We searched 12 crystals that contain selenium for a density of 6.687 g/cm³ within 0.200 g/cm³, running rev-vdW-DF2 in VASP on one candidate at a time. Below is the mean atomic mass of each candidate, which was known before the search.

```
candidate     structure  mean atomic mass (u)
Ga2SeS               Cm                  62.6
VSn2SeS5           P3m1                  58.6
Mo2Te3Se           Imm2                 108.9
MnBiSe3            C2/m                 100.2
SnSe2             Fd-3m                  92.2
Ti4Se7S            P3m1                  64.7
Mg2Hg2Te2SeS       P4mm                 102.0
Co3Se2S          P4/nmm                  61.1
Hg4Se3S             P-1                 133.9
ReW3Se3S5          P3m1                  94.6
Mo2Te3Se          P-6m2                 108.9
PtSbSe3            C2/m                 110.8
```

In earlier results for crystals that contain selenium, the density was mostly higher when the mean atomic mass was higher. The candidates were chosen with this in mind.

The search began with Hg4Se3S, at 8.342 g/cm³.

This was too high, so the next candidate had a lower mean atomic mass: Mo2Te3Se (Imm2), at 108.9 u. It gave 7.463 g/cm³.

Following a straight line through the last two points to a mean atomic mass of about 86.8 u, we chose SnSe2 (92.2 u). The result was 5.676 g/cm³.

A linear estimate from the last two results gave a mean atomic mass of about 101.6 u. The closest remaining candidate was Mg2Hg2Te2SeS (102.0 u), which gave 6.895 g/cm³.

From a straight line through the two latest results, the target lay near a mean atomic mass of 100.3 u. We took MnBiSe3, at 100.2 u, and obtained 6.744 g/cm³.

That matched the target of 6.687 g/cm³, so the search stopped after five runs.